ZnTe (wurtzite): locating a target minimum direct gap as a function of biaxial strain in the (0001) plane

The biaxial strain in the (0001) plane required for the minimum direct gap of ZnTe (wurtzite) to reach 3.284 eV, within a tolerance of 0.009 eV, is located by a series of r2SCAN0 runs in VASP. The crystal structures were not relaxed in these calculations but taken from a prior relaxation with r2SCAN. The search was confined to the discrete settings -1.2, 0, +1.2 and +2.4 %.

The search is started at 0 %, where 3.262 eV is obtained. A value below the target is obtained, so a second point is required to establish the trend. At +2.4 %, 2.983 eV results.

Since the previous step increased the deviation, a run on the opposite side, at -1.2 %, is performed and gives 3.285 eV. The target of 3.284 eV is thus met within the tolerance, and no further runs were required.